Searching crystals of two elements for a wanted density

Our candidates are 15 crystals of two elements. The goal is a density of 5.4 g/cm³, within 0.3 g/cm³. Each calculation uses r2SCAN in VASP and covers one crystal. Each candidate comes with a known mean atomic mass, listed here:

```
candidate             mean atomic mass (u)
B3As (I4/mmm)                         26.8
CsAs (CsCl type)                     103.9
Si3Sn (Fm-3m)                         50.7
CaF3 (I4/mmm)                         24.3
PbO (P4/nmm)                         111.6
PbF2 (rutile)                         81.7
Si2Sn (cubic Laves)                   58.3
PtAs2 (Pa-3)                         115.0
TaAs (rock salt)                     127.9
AlNi (Cmmm)                           42.8
BiP (WC type)                        120.0
GaTl (rock salt)                     137.1
PtS2 (rutile)                         86.4
MoP (WC type)                         63.5
In2Au (antifluorite)                 142.2
```

We can lean on earlier results for crystals of two elements. In those, crystals with a higher mean atomic mass mostly had a higher density. The choice follows this trend. We start with TaAs. The result is 11.8 g/cm³. Too high. The next candidate should have a lower mean atomic mass. We choose CaF3, whose mean atomic mass is 24.3 u, and get 3.6 g/cm³. A straight line through the last two results puts the target at a mean atomic mass of about 47.0 u. Of the crystals left, Si3Sn comes nearest, at 50.7 u. It gives 4.7 g/cm³. A linear estimate through the last two points gives a mean atomic mass of about 67.5 u. Among the remaining crystals, MoP is nearest (63.5 u). We get 7.3 g/cm³. From the last two results, a straight line points to a mean atomic mass of roughly 54.1 u. We take Si2Sn, with 58.3 u, as the closest. It gives 5.2 g/cm³. So the search ends here, after five runs. This is the crystal we wanted.